### Looking through crystals of two elements for a crystal of the right elastic constant C11

Here the search is over 10 crystals of two elements for an elastic constant C11 of 148 GPa, allowing 7 GPa. The calculations are done one at a time with PBEsol in Quantum ESPRESSO.

The table below lists the volume per atom of each candidate, as known from earlier calculations.

| candidate | structure | volume per atom (Å³) |
|---|---|---|
| InAs | zinc blende | 28.24 |
| ZnSe | rock salt | 18.26 |
| BePd | CsCl type | 10.97 |
| Sn3N4 | I-43d | 14.63 |
| ZrAs | P6_3/mmc | 19.90 |
| TaW7 | Im-3m | 15.86 |
| TiAl | NiAs type | 16.28 |
| LaPd3 | Cu3Au type | 17.93 |
| Al3W2 | I4/mmm | 15.18 |
| LiMg | WC type | 20.94 |

For crystals of two elements, earlier results show that those with a larger volume per atom mostly have a lower elastic constant C11. That helps decide which candidate to try next.

The first candidate, TaW7, gives 540 GPa. That is too high, so the next candidate should have a larger volume per atom: InAs, with 28.24 Å³. It gives 78 GPa. That falls short, so the next candidate is LiMg, with a smaller volume per atom of 20.94 Å³. Its result is 42 GPa. The rule of thumb fails for LiMg, whose result is further off. The volume per atom is only part of the picture, so the search continues. Since the result is too low, I moved to a crystal with a smaller volume per atom, namely LaPd3 (17.93 Å³), which gives 194 GPa. From a straight line through the two most recent results, the target should sit at a volume per atom of about 18.84 Å³. The best match left is ZnSe at 18.26 Å³, giving 143 GPa. So this is the one, and the search ends after five runs.